Finding the thickness of a film with (010) faces at which AlAu (P2_1/m) reaches a target surface energy

For AlAu (P2_1/m), a surface energy of 1.236 J/m² is wanted, within 0.002 J/m². The thickness of a film with (010) faces that gives it is found from PET-OMAD-S calculations in UPET 0.3.1. Available settings: 3.5, 5.2, 7 and 8.7 Å. No other settings can be run.

The first run is made at 3.5 Å. It gives 1.116 J/m².

Too low a value was returned by the first run. That run had been made at an extreme setting. For this reason the remaining candidates all lie on one side, and 7 Å is taken next. The result is 1.232 J/m².

The step went the right way. It fell short, so 8.7 Å is taken next. It gives 1.236 J/m².

The result is close enough to 1.236 J/m², and the search is complete.

A summary of every run is given in the following table, in the order of calculation.

```
thickness (Å),surface energy (J/m²)
3.5,1.116
7,1.232
8.7,1.236
```